For ZrO2 (P4_2/nmc), the maximum zone-centre phonon frequency without LO shift depends on the biaxial strain in the (001) plane. We look for the setting that gives 634.64 cm⁻¹, within 1.00 cm⁻¹, using PBEsol in VASP. The choice is restricted. Runs are possible at 0, +1, +2 and +3 %, and not at values in between.

Our first run is at 0 %. It yields 641.47 cm⁻¹. The first setting tried was the outermost one available. The value it produced was too high. Only one direction is left open. The next run uses +2 % and returns 628.94 cm⁻¹. A straight line through the last two runs reaches the target at about +1.1 %. The nearest available setting is +1 %, which gives 635.24 cm⁻¹. That is close enough to 634.64 cm⁻¹, and we can stop here.

The runs described so far are gathered below. Each row is one run, listed in the order in which it was made.

```
strain (%)  max. phonon at Γ, no LO shift (cm⁻¹)
0                                         641.47
2                                         628.94
1                                         635.24
```